**Selecting among crystals of space group P4mm that contain platinum a crystal with a prescribed Fermi velocity**

Among 10 crystals of space group P4mm that contain platinum, one is sought whose Fermi velocity equals 2.563 ×10⁵ m/s within 0.040 ×10⁵ m/s. The candidates are calculated one after the other with PBEsol in GPAW. Before these calculations, the structures were relaxed with PBE.

The candidates are listed below together with their known mean atomic mass.

<table>
<tr><th>candidate</th><th>mean atomic mass (u)</th></tr>
<tr><td>FeNiPtW</td><td>123.4</td></tr>
<tr><td>MnCoNiPt</td><td>91.9</td></tr>
<tr><td>TaFeNiPt</td><td>122.6</td></tr>
<tr><td>CoNiCuPt</td><td>94.1</td></tr>
<tr><td>CoNiPdPt</td><td>104.8</td></tr>
<tr><td>FeNiPtMo</td><td>101.4</td></tr>
<tr><td>TiPdPt2</td><td>136.1</td></tr>
<tr><td>CrFeNiPt</td><td>90.4</td></tr>
<tr><td>TaCoPtRu</td><td>134.0</td></tr>
<tr><td>AlCoCuPt</td><td>86.1</td></tr>
</table>

Among crystals of space group P4mm that contain platinum, a higher mean atomic mass has in earlier results mostly gone with a higher Fermi velocity, and the search is guided accordingly.

The first candidate is CrFeNiPt, whose Fermi velocity comes out as 2.679 ×10⁵ m/s. As the value exceeds the target, the next candidate should have a lower mean atomic mass. This is AlCoCuPt, at 86.1 u, which gives 2.576 ×10⁵ m/s. The result matches the target of 2.563 ×10⁵ m/s within the tolerance, so this crystal is the one looked for, found after two runs.